Determination of the strain along [001] under uniaxial stress at which TiTaSi2 (P-6m2) attains a specified volume per atom

The aim is a volume per atom of 15.54 Å³ (tolerance 0.01 Å³) for TiTaSi2 (P-6m2), to be reached by adjusting the strain along [001] under uniaxial stress. All runs are carried out with CP2K at the PBE level. Runs are limited to the following settings: -1.2, 0, +1.2 and +2.4 %.

The first run, at 0 %, gives 15.51 Å³.

The current value being too low, the next setting is taken on the side indicated by the fact that stretching a crystal usually gives it more volume. At +1.2 %, 15.54 Å³ is found. With this result inside the tolerance, the search is complete after two runs.